Calculations with PBEsol, run in Quantum ESPRESSO, were used to find the pressure that brings the lattice parameter c of InAgBr2 (R3m) to 27.4053 Å, allowing a deviation of 0.0600 Å. For this question the available runs cover 0, 1, 2, 3 and 4 GPa only.

The search begins at 0 GPa, where the result is 25.7403 Å. The opening run sat at the end of the available range and fell short of the target. Only one direction is left to try, so 2 GPa follows, with a result of 26.9640 Å.

Taking a straight line through the previous two runs, the target falls at about 2.7 GPa, and the closest setting that can be used, 3 GPa, produces 27.3930 Å. This meets the target of 27.4053 Å within the tolerance, and the search is complete.